## A target bulk modulus among crystals of space group P4/mmm that contain nitrogen

Among 11 crystals of space group P4/mmm that contain nitrogen, we look for a bulk modulus of 253 GPa within 3 GPa, computing each candidate with MACE-MPA-0 in MACE. Before the search starts, we list the volume per atom of each candidate from earlier calculations.

```json
[
  {"candidate": "NbCrCN", "volume per atom (Å³)": 9.97},
  {"candidate": "YSc2InN4", "volume per atom (Å³)": 12.80},
  {"candidate": "ScBN2", "volume per atom (Å³)": 9.23},
  {"candidate": "YSc2AlN4", "volume per atom (Å³)": 11.91},
  {"candidate": "ZrTiN2", "volume per atom (Å³)": 11.13},
  {"candidate": "HfTi2MoN4", "volume per atom (Å³)": 10.43},
  {"candidate": "TiTaCN", "volume per atom (Å³)": 10.34},
  {"candidate": "HfCrN2", "volume per atom (Å³)": 10.37},
  {"candidate": "YSc2GaN4", "volume per atom (Å³)": 12.17},
  {"candidate": "Mn6ZnHgCN", "volume per atom (Å³)": 12.13},
  {"candidate": "NbSiCN", "volume per atom (Å³)": 10.66}
]
```

Among crystals of space group P4/mmm that contain nitrogen, a larger volume per atom has mostly gone together with a lower bulk modulus in earlier results, and the search makes use of this.

For YSc2InN4, the first candidate, we obtain a bulk modulus of 181 GPa. The result lies below the target. We move to a smaller volume per atom and choose NbSiCN (10.66 Å³), which yields 242 GPa. Drawing a straight line through the last two results, we expect the target at a volume per atom of about 10.27 Å³. The nearest candidate left is TiTaCN (10.34 Å³), which yields 309 GPa. From a linear estimate through the last two points, the target lies at a volume per atom of about 10.61 Å³. HfTi2MoN4, at 10.43 Å³, comes closest and returns 254 GPa. The value meets the target of 253 GPa within the tolerance, so this crystal is the one we want.